The question was which of these 11 crystals that contain indium reaches a maximum zone-centre phonon frequency without LO shift of 215 cm⁻¹, give or take 20 cm⁻¹. I worked through them one by one with PET-OMAD-S in UPET.

The table below lists the volume per atom of each candidate, which I took from earlier calculations.

| candidate | structure | volume per atom (Å³) |
|---|---|---|
| GaInTeSe | Fmmm | 26.730 |
| GaInBiAs | Pmm2 | 29.791 |
| Al2In3SbN4 | Cm | 16.033 |
| GaIn2Te2Se | P3m1 | 26.080 |
| TaInO4 | I4_1/amd | 12.218 |
| InSe | rock salt | 24.519 |
| Sc2Al3In3N8 | Cmm2 | 13.145 |
| GaInP2 | P-4m2 | 22.669 |
| AlGa2In3N6 | P31m | 13.259 |
| AlIn4Sb3As2 | R3m | 30.890 |
| In3Au2Sb | R3m | 23.939 |

Among crystals that contain indium, a larger volume per atom has mostly gone with a lower maximum zone-centre phonon frequency without LO shift in earlier results. I let that steer which candidate to try.

I began with GaInTeSe and found a maximum zone-centre phonon frequency without LO shift of 245 cm⁻¹.

The result exceeded the target, and a candidate with a larger volume per atom was chosen, GaInBiAs at 29.791 Å³. This gave 209 cm⁻¹.

So this is the crystal I was looking for, and I stopped after two runs.